**Finding a target density of states near the Fermi level among crystals of space group R-3m**

Using RPBE in VASP, we calculate the density of states near the Fermi level of 11 crystals of space group R-3m one at a time until one reaches 0.546 states/eV per atom, within 0.030 states/eV per atom. PBEsol supplies the relaxed structures on which these calculations rest. Below we list the mean atomic mass of the candidates, known beforehand.

```
candidate   mean atomic mass (u)
TiTaC2                        63
ZrTaC2                        74
Ti2CN                         30
Ca3In3CdPb                    98
Ca3La3CdPb                   107
Ca3Li3CdPb                    58
TaW                          182
HfTaC2                        96
IrMo                         144
RuRe                         144
Ag4Te3                       116
```

Among crystals of space group R-3m, a higher mean atomic mass mostly goes with a higher density of states near the Fermi level, according to earlier results. This guides our next pick.

1. For RuRe, our first candidate, the density of states near the Fermi level is 0.989 states/eV per atom.
2. The value is too high. Next comes HfTaC2, whose mean atomic mass of 96 u is lower, and it gives 0.276 states/eV per atom.
3. Linear estimate: a mean atomic mass of about 114 u. Among the remaining crystals, Ag4Te3 (116 u) comes nearest, and its result is 0.554 states/eV per atom.

The result lies within the tolerance of the target, which makes this the crystal we seek.